# Matching a desired formation energy within a set of crystals that contain tungsten

The question here is which of 9 crystals that contain tungsten has a formation energy of −1.173 eV/atom, within 0.080 eV/atom. The formation energy is calculated one candidate at a time with LDA in the unnamed plane-wave code. Previous calculations have established the mean nearest-neighbour distance of each candidate. These values are collected here.

```
candidate,mean nearest-neighbour distance (Å)
TiAl4W (Amm2),2.6460
Ta2W (P-3m1),2.7614
WMoSe4 (P-6m2),2.5062
WP2O6 (Cmce),1.7174
Zr2HfWBr12 (R-3m),2.5306
CoNi2W2Si4 (P3m1),2.3138
WN (WC type),2.1695
Hf3W3Mo2N8 (Pm),2.1664
TiWO4 (Cmmm),1.9527
```

In earlier results for crystals that contain tungsten, crystals with a larger mean nearest-neighbour distance were mostly found to have a higher formation energy. This is taken into account when selecting the next candidate.

1. The search begins with WN. Its calculated formation energy is −0.492 eV/atom.
2. Since the value is too high, the next candidate is TiWO4, with a smaller mean nearest-neighbour distance of 1.9527 Å. Its result is −2.797 eV/atom.
3. From a linear estimate through the last two results, the target lies near a mean nearest-neighbour distance of 2.1054 Å. The closest remaining candidate is Hf3W3Mo2N8, at 2.1664 Å, which gives −1.190 eV/atom.

This crystal is the one sought, and the search ends with three runs in total.